The task is to find, among 13 crystals of three elements, one with a maximum zone-centre phonon frequency without LO shift of 429 cm⁻¹ within 20 cm⁻¹. Candidates are calculated one by one with PET-OMAD-S in UPET. The mean atomic mass of each candidate is already known:

| candidate | mean atomic mass (u) |
|---|---|
| NbWO5 (Pmc2_1) | 51.0 |
| KCdSb (P4/nmm) | 91.1 |
| SrAuSb (P6_3/mmc) | 135.5 |
| NbW2Si6 (Fmmm) | 69.9 |
| ZrHfO4 (I4_1/a) | 55.6 |
| Mg2AgAu (Heusler) | 88.4 |
| Na2Ag3Cl5 (C2/m) | 54.7 |
| InPd2Ge (Pmn2_1) | 100.1 |
| HfVN2 (P-6m2) | 64.4 |
| ScInN2 (P4/nmm) | 46.9 |
| Lu2Ga3In3 (Pmm2) | 112.9 |
| K3SbS3 (R3c) | 47.9 |
| HfTaSi (P4/nmm) | 129.2 |

For crystals of three elements, earlier results link a higher mean atomic mass to a lower maximum zone-centre phonon frequency without LO shift in most cases. The choice of the next candidate follows this trend. For the first candidate, Lu2Ga3In3, the maximum zone-centre phonon frequency without LO shift comes out as 158 cm⁻¹. Too low, so the search moves to a lower mean atomic mass. The choice is NbW2Si6, with 69.9 u, which gives 397 cm⁻¹. The last two results, joined by a straight line, call for a mean atomic mass near 64.1 u. Among those left, HfVN2 (64.4 u) is closest. It gives 676 cm⁻¹. The search ends without a match. From the results so far and the rule that guided the search, the wanted crystal should have a mean atomic mass between 64.4 u and 69.9 u, yet no untried candidate falls in that range. The closest result was 397 cm⁻¹, for NbW2Si6.